## Screening crystals that contain tellurium for a target density

Calculations with PW91 in SIESTA 5.4.2, one candidate at a time, look for a density of 4.985 g/cm³ within 0.200 g/cm³ among 13 crystals that contain tellurium. Candidates and their known mean atomic mass:

| candidate | mean atomic mass (u) |
|---|---|
| Fe2TeSe (P-3m1) | 79.57 |
| MgCdTe2 (P3m1) | 97.98 |
| MgTe (zinc blende) | 75.95 |
| AlCuTe2 (I-42d) | 86.43 |
| Hg6Te2SeS3 (P3m1) | 136.16 |
| Cd4PTe2Br (Pmm2) | 101.96 |
| Cr2TeSe (P-3m1) | 77.64 |
| MgTe (rock salt) | 75.95 |
| CdHg3Te3Se (P4/mmm) | 146.99 |
| IrTe2 (C2/m) | 149.14 |
| GeSb2Te4 (I-4m2) | 118.08 |
| InTe2 (P-3m1) | 123.34 |
| AlGaAg2Te4 (I-4) | 102.86 |

Previous results for crystals that contain tellurium mostly pair a higher mean atomic mass with a higher density, and candidates are chosen accordingly.

For MgTe (zinc blende), the first candidate, density is 3.616 g/cm³.

Since the target is undershot, the next candidate is MgCdTe2, whose mean atomic mass is higher at 97.98 u, and it returns 4.538 g/cm³.

Linear estimate: mean atomic mass of about 108.66 u. Closest remaining candidate AlGaAg2Te4 (102.86 u) gives 5.340 g/cm³.

A straight line through the last two results puts the target at a mean atomic mass of about 100.70 u. Nearest among those left is Cd4PTe2Br (101.96 u), giving 5.017 g/cm³.

This crystal is the one looked for, and the search ends here.